The question is at which pressure the density of Zr2Ti4NbN7 (R-3m) reaches 6.56 g/cm³, within 0.01 g/cm³. Calculations with rSCAN in VASP answer it. The calculations cover only the settings 0, 3, 6 and 12 GPa.

At 0 GPa, the first run gives 6.43 g/cm³. The result so far is too low. Since pressure raises the density, the next setting is 6 GPa. It gives 6.56 g/cm³. That is within the tolerance, so no further run is needed.